## A wanted elastic constant C12 sought among crystals that contain tin

The search concerns 11 crystals that contain tin, of which one with an elastic constant C12 of 43.3 GPa (within 1.0 GPa) is wanted. Each elastic constant C12 is calculated separately with PET-OMat-S+D3(BJ) in UPET 0.3.1.

The formation energy of each candidate is known from earlier calculations and is listed below.

| candidate | formation energy (eV/atom) |
|---|---|
| TiSn2Se3S3 (P3m1) | -0.6873 |
| Sn3Se5S (R3) | -0.4059 |
| GeSn3Se4S4 (P3m1) | -0.3815 |
| GeSnSe3S (P3m1) | -0.2941 |
| Sr2CaGa3Sn3H3 (R3) | -0.4871 |
| SnSeS (P3m1) | -0.4513 |
| GeSn3Se6S2 (P-3m1) | -0.3508 |
| SnPbI6 (R3) | -0.7627 |
| Rb2SnBr6 (Fm-3m) | -1.5142 |
| SiSnC2 (P3m1) | 0.3725 |
| MgCdSn2As4 (I-4) | -0.1553 |

Earlier results for crystals that contain tin show that a higher formation energy mostly goes with a higher elastic constant C12. This is used to guide the choice.

1. Rb2SnBr6 is calculated first and yields 11.9 GPa.
2. The value lies below the target. The next candidate, SnPbI6, has a higher formation energy (-0.7627 eV/atom) and yields 8.1 GPa.
3. The value obtained for SnPbI6 does not follow the expected tendency and moves away from the target. The formation energy alone is thus not decisive, and the search proceeds. As the value is too low, GeSnSe3S is calculated next, its formation energy being higher at -0.2941 eV/atom. The result is 44.0 GPa.

This crystal matches the target of 43.3 GPa, and the search is stopped.